Among 8 silicon-doped crystals that contain carbon, a crystal with a substitution energy of -0.54 eV ± 0.10 eV is sought. Candidates are calculated one by one with PBEsol in VASP 6.6.1. For each candidate, the change in volume per atom from earlier calculations is as follows.

```
candidate  crystal structure                      defect  change in volume (%)
Ti4AlGeC2              P-6m2  Si-doped, cell of 32 atoms                -0.392
TiTaAlC                P-3m1  Si-doped, cell of 32 atoms                -0.846
Hf3Al2WC2               P3m1  Si-doped, cell of 32 atoms                 3.449
Cr2AlC              P6_3/mmc  Si-doped, cell of 32 atoms                -0.845
TaCr3CN3                P3m1  Si-doped, cell of 32 atoms                 3.307
TiNbAlC                P-6m2  Si-doped, cell of 32 atoms                -0.807
Ti4AlAsC2              P-6m2  Si-doped, cell of 32 atoms                -1.097
Zr2CS               P6_3/mmc  Si-doped, cell of 32 atoms                 2.965
```

For silicon-doped crystals that contain carbon, earlier results indicate that the substitution energy is mostly higher when the change in volume per atom is larger. This is used to select candidates.

Run 1: Si-doped TaCr3CN3, substitution energy 2.48 eV. Above target, so the next choice is Si-doped Ti4AlAsC2, with a smaller change in volume per atom of -1.097 %. It yields -0.51 eV. This meets the target within the tolerance, and the search among the crystals ends here.